The aim is to find the pressure at which the change in volume per atom of TaIrO4 (P2_1/c) reaches −5.542 %, within 0.200 %. This is determined by calculations with PBEsol in the unnamed plane-wave code. Runs can be carried out at 5, 10, 15 and 20 GPa and at no other settings.

The search was started at 10 GPa, where a value of −3.009 % was obtained. As the result lies above the target and the trend is not yet known, a second point was calculated at 15 GPa, with the result −4.346 %. A straight line through the last two runs reaches the target at about 19.5 GPa. The nearest available setting, 20 GPa, gave −5.593 %. This is within the tolerance of the target, and the search was ended after three runs.

The runs are summarised below in chronological order.

```
pressure (GPa)  change in volume (%)
10                            −3.009
15                            −4.346
20                            −5.593
```